I search 15 crystals that contain oxygen for a minimum direct gap of 5.922 eV, allowing 0.100 eV. One candidate at a time, I compute the minimum direct gap with HSE06@PBE in GPAW. The structures used here had already been relaxed with PBEsol.

The mean atomic mass of each candidate is already known and listed below.

```json
[
  {"candidate": "SrHfAl2O6", "structure": "R32", "mean atomic mass (u)": 41.6},
  {"candidate": "YNbSi2O8", "structure": "I-4m2", "mean atomic mass (u)": 30.5},
  {"candidate": "Zr3GeO8", "structure": "Amm2", "mean atomic mass (u)": 39.5},
  {"candidate": "Y2TaNbO8", "structure": "C2", "mean atomic mass (u)": 48.3},
  {"candidate": "NbPb2BiO6", "structure": "Pmm2", "mean atomic mass (u)": 81.2},
  {"candidate": "RbKTa2O6", "structure": "Amm2", "mean atomic mass (u)": 58.2},
  {"candidate": "TeO2", "structure": "P2_12_12_1", "mean atomic mass (u)": 53.2},
  {"candidate": "ZnBe2Cd3O6", "structure": "P1", "mean atomic mass (u)": 43.1},
  {"candidate": "SrO2", "structure": "I4/mmm", "mean atomic mass (u)": 39.9},
  {"candidate": "AlGaO3", "structure": "Pnma", "mean atomic mass (u)": 28.9},
  {"candidate": "NaLiAl2O4", "structure": "C222_1", "mean atomic mass (u)": 18.5},
  {"candidate": "Mg2SiO4", "structure": "P-3m1", "mean atomic mass (u)": 20.1},
  {"candidate": "Sr2LiReO6", "structure": "Fm-3m", "mean atomic mass (u)": 46.4},
  {"candidate": "Ba2LiReO6", "structure": "Fm-3m", "mean atomic mass (u)": 56.4},
  {"candidate": "LaGaO3", "structure": "cubic perovskite", "mean atomic mass (u)": 51.3}
]
```

Among crystals that contain oxygen, a higher mean atomic mass has mostly gone with a smaller minimum direct gap in earlier results, and this guides my choice. I begin with Sr2LiReO6 and get a minimum direct gap of 3.486 eV. To bring the value up I need a lower mean atomic mass, so I calculate NaLiAl2O4 (18.5 u) and find 5.832 eV. This crystal is the answer, and I need no further candidates.